### Which pressure brings CuPt3 (Pmmm) to the wanted maximum zone-centre phonon frequency without LO shift?

At which pressure does the maximum zone-centre phonon frequency without LO shift of CuPt3 (Pmmm) come to 203.03 cm⁻¹, within 1.00 cm⁻¹? We run MEAM calculations in LAMMPS to find out. We restrict the search to 0, 2.5, 5, 7.5 and 10 GPa, since the setup allows runs at these settings only.

The first result is 185.64 cm⁻¹, at 0 GPa.

At the outermost setting the first run gives a value that is too low. The remaining candidates all lie on one side, and the next run, with 5 GPa, gives 197.21 cm⁻¹.

By a linear estimate, the target lies at about 7.5 GPa. The run at 7.5 GPa, the nearest available setting, gives 202.61 cm⁻¹.

This lies within the tolerance, and the search closes after three runs.